Search over biaxial strain in the (001) plane for a target mean nearest-neighbour distance in Nb3Au2 (I4/mmm)

The biaxial strain in the (001) plane is sought at which Nb3Au2 (I4/mmm) has a mean nearest-neighbour distance of 2.837 Å (tolerance 0.001 Å). Runs are done with r2SCAN in VASP. No settings other than -1, -0.5, 0, +0.5 and +1 % can be run.

The initial calculation is made at 0 % and returns 2.843 Å.

Status: the value is too high. It is known that stretching a crystal usually moves its atoms apart. Setting -0.5 % lies on the side this indicates, and its result is 2.837 Å. The search ends here, since the result is close enough to the target. Total: two runs.